### Finding the pressure at which LaScAl2O6 (P4/mmm) reaches a wanted minimum direct gap

Using VASP with MS2, we search for the pressure at which the minimum direct gap of LaScAl2O6 (P4/mmm) equals 2.923 eV, allowing 0.008 eV. We used structures previously relaxed at the PBE level. Runs can be performed at 0, 5, 10 and 20 GPa, but not at any intermediate setting.

Our first run is at 0 GPa and gives 2.860 eV. Starting from an extreme setting, the first result came out too low. This leaves the settings on one side only, and the next run, with 10 GPa, yields 2.948 eV. The last two runs suggest, on a straight line, a setting of about 7.2 GPa. We use 5 GPa and get 2.907 eV. The target of 2.923 eV lies between the results for 5 GPa and 10 GPa, which are neighbouring settings, but neither is within the tolerance. The closest is 5 GPa, with 2.907 eV. A straight line between the two results reaches the target at about 7.0 GPa.